Biaxial strain in the (0001) plane needed for a chosen strain normal to the plane in GaSe (P6_3/mmc)

This search finds the biaxial strain in the (0001) plane for which the strain normal to the plane of GaSe (P6_3/mmc) equals -2.303 % within 0.200 %. Calculations: CHGNet 0.3.0+D3(BJ), the chgnet package. Calculations exist for -2.4, -1.2, +1.2 and +2.4 % and for no other settings.

Starting at +1.2 % yields -1.183 %. The value so far is too high. Since a crystal that is stretched in a plane usually gets thinner across it, the next setting is +2.4 %. It gives -2.406 %.

That matches -2.303 % within the tolerance, and the search is done. Exactly -2.303 % would need about +2.30 %, by interpolation between runs.